I looked for the biaxial strain in the (010) plane that brings the volume per atom of SiGeO4 (P2_1/c) to 8.771 Å³, within 0.020 Å³, using PET-MAD-S 1.6 in UPET 0.3.1. For reference, the setup only allows runs at -2.4, -1.2, 0, +1.2 and +2.4 %.

Starting at 0 %, the result is 8.536 Å³. As the value is too low and stretching a crystal usually gives it more volume, the search shifts to +1.2 %. That run gave 8.646 Å³.

Going by a straight line through the previous two points, the target should be near +2.6 %. At +2.4 %, the nearest setting on offer, the result is 8.759 Å³. That sits within the tolerance of the target, so no further runs are needed. Total: three runs.